## Mean nearest-neighbour distance of SiC (P6_3mc) as a function of biaxial strain in the (0001) plane

The biaxial strain in the (0001) plane at which the mean nearest-neighbour distance of SiC (P6_3mc) equals 1.846 Å, to within 0.003 Å, is found by calculations in Quantum ESPRESSO 7.5 with PBE+D3. Admissible settings: -3, -1.5, 0, +1.5 and +3 %. No intermediate values can be computed.

The first run, at 0 %, gives 1.888 Å. With the value too high, the next setting is chosen on the side indicated by physics: stretching a crystal usually moves its atoms apart. This gives −1.5 %, with the result 1.867 Å.

A straight line through the last two runs reaches the target at about −3.0 %. The nearest available setting is −3 %, which gives 1.847 Å. This meets the target 1.846 Å within the tolerance. The search ends, having taken three runs.

All runs are summarised below, in the order of execution.

```
strain (%)  mean nearest-neighbour distance (Å)
0                                         1.888
−1.5                                      1.867
−3                                        1.847
```